The search covers 11 crystals that contain boron for a maximum zone-centre phonon frequency without LO shift of 745.0 cm⁻¹ ± 30.0 cm⁻¹. Each candidate is calculated separately with PBEsol in VASP. The table lists the volume per atom of every candidate, taken from earlier calculations.

\begin{tabular}{lr}
\hline
candidate & volume per atom (Å³) \\
\hline
B2PN (R3m) & 8.7 \\
Al2BN3 (I-4m2) & 8.8 \\
B3PN2 (I-4m2) & 7.6 \\
MgAgBO3 (P6\_3/mmc) & 10.5 \\
GaBSb2 (P3m1) & 22.9 \\
CrB2 (P6/mmm) & 7.4 \\
MgZrB2O6 (R-3) & 9.9 \\
GaB2Sb3 (P3m1) & 21.0 \\
B4PN3 (Amm2) & 7.3 \\
BSi2As (I-42d) & 16.2 \\
CuBS2 (I-42d) & 13.8 \\
\hline
\end{tabular}

Earlier results for crystals that contain boron mostly pair a larger volume per atom with a lower maximum zone-centre phonon frequency without LO shift. The next candidate is chosen on that basis.

MgZrB2O6 is calculated first and gives 1217.2 cm⁻¹. The result is above target. Next is GaB2Sb3, with a larger volume per atom of 21.0 Å³, giving 574.1 cm⁻¹. BSi2As follows, chosen for its smaller volume per atom of 16.2 Å³. Result: 742.8 cm⁻¹. This is close enough to 745.0 cm⁻¹. The crystal sought has been found after three runs.